Which biaxial strain in its plane gives NbMoS4 (single layer) the wanted density of states near the Fermi level

The density of states near the Fermi level of NbMoS4 (single layer) depends on the biaxial strain in its plane. Which biaxial strain in its plane gives 0.461 states/eV per atom, within 0.004 states/eV per atom? PBE calculations in GPAW are used to find out. Runs are available only at -2, -1, 0, +1 and +2 %.

At -2 %, the first run gives 0.531 states/eV per atom. First run: extreme setting, value too high. Remaining settings lie on one side. Run at 0 % gives 0.477 states/eV per atom. By a straight line through the last two results, the target lies near +0.6 %. So the next run is at +1 %. It gives 0.459 states/eV per atom. This is within the tolerance. The search ends.